Here we look for a crystal with a minimum direct gap of 2.22 eV, within 0.05 eV, among 9 crystals that contain silver. One candidate at a time is calculated with r2SCAN using the unnamed code.

From earlier calculations we already know the formation energy of each candidate. The table lists them.

| candidate | formation energy (eV/atom) |
|---|---|
| VAgS3 (R3c) | -0.521 |
| AgGaS2 (R3m) | -0.477 |
| AlAgSe2 (P3m1) | -0.646 |
| AgSbSeS (R3m) | -0.208 |
| ZnAg2GeTe4 (I-4) | -0.221 |
| VAg3O4 (I-42m) | -1.228 |
| LiNbAgSbO6 (R3) | -1.921 |
| CuAgCl2 (P3m1) | -0.564 |
| ZnCuAgSnS4 (I-4) | -0.539 |

For crystals that contain silver, earlier results show a common pattern: when the formation energy is higher, the minimum direct gap is mostly smaller. Let's use that to pick candidates.

We begin with AgGaS2. Its calculated minimum direct gap is 1.25 eV.

Because the result is too low, we choose LiNbAgSbO6, whose formation energy of -1.921 eV/atom is lower. Its result is 2.24 eV.

This is the crystal we were looking for, so the search is finished.